We search 14 crystals that contain tin for a Debye temperature of 220.75 K, allowing 7.00 K either way. One candidate at a time, the Debye temperature is calculated with rev-vdW-DF2 in CP2K.

From earlier calculations, we already know the mean nearest-neighbour distance of each candidate. The table below lists these values.

```
candidate       structure  mean nearest-neighbour distance (Å)
Sn2TeSe            P4/mmm                               3.1452
Sn2Pb2TeSe2S       P4/mmm                               3.0410
GeSnS2                R3m                               2.7135
GeSnTeSe              R3m                               2.8881
Sn5Te4Se           I4/mmm                               3.1494
Pd3Sn          Cu3Au type                               2.8642
GeSn             wurtzite                               2.6938
SiSn          zinc blende                               2.6339
LaSn3          Cu3Au type                               3.4479
K2Sn2SbP             P3m1                               3.0124
Si2SnC               Fmm2                               2.0077
Si2GeSn             P-4m2                               2.5049
LaSnPb2            P4/mmm                               3.5021
GeSn          zinc blende                               2.7008
```

We can use what earlier results tell us about crystals that contain tin. In these, the ones with a larger mean nearest-neighbour distance mostly have a lower Debye temperature, and this steers the search.

First up is Pd3Sn. Its Debye temperature is 295.30 K.

The result is above the target. We therefore move to a larger mean nearest-neighbour distance and try Sn5Te4Se (3.1494 Å), which gives 220.30 K.

This crystal matches the target of 220.75 K, so the search ends after two runs.